The question is at which share of Ti replaced by Mg the distance to the site's neighbours of Ti (hcp) reaches 2.9338 Å, within 0.0010 Å. Calculations with GFN1-xTB in tblite 0.8.0 answer it. No runs can be made at settings other than 0, 2.78, 4.17 and 6.25 %.

The search starts at 6.25 %. The result is 2.9271 Å. The first run used a setting at one end of the range. Its result was too low. Only settings on one side now remain. The next run uses 4.17 %. It gives 2.9281 Å. The target is still ahead in the same direction. The run at 2.78 % gives 2.9338 Å. The condition is fulfilled. No further runs are needed.